**Setting the minimum direct gap of Li5HfP3 (C2/c) through the biaxial strain in the (001) plane**

For Li5HfP3 (C2/c), we look for the biaxial strain in the (001) plane giving a minimum direct gap of 2.63 eV, accepting results within 0.01 eV. The calculations use PBE0@PBE in GPAW 26.7.0. The geometries used here were obtained from an earlier relaxation with PBE. Runs are possible at -2.4, -1.6, -0.8 and 0 % and at no other setting.

The first run, at -2.4 %, gives 2.66 eV. The first run used a setting at the end of the available range, and its result was too high. Only settings on one side therefore remain, and the next to try is -0.8 %, which gives 2.59 eV.

Drawing a straight line through the two most recent points suggests about -1.71 %. The closest setting that can be used is -1.6 %, yielding 2.63 eV. This meets the target of 2.63 eV within the tolerance, which concludes the search.

The following table records each of the runs in turn, from first to last.

```
strain (%)  minimum direct gap (eV)
-2.4                           2.66
-0.8                           2.59
-1.6                           2.63
```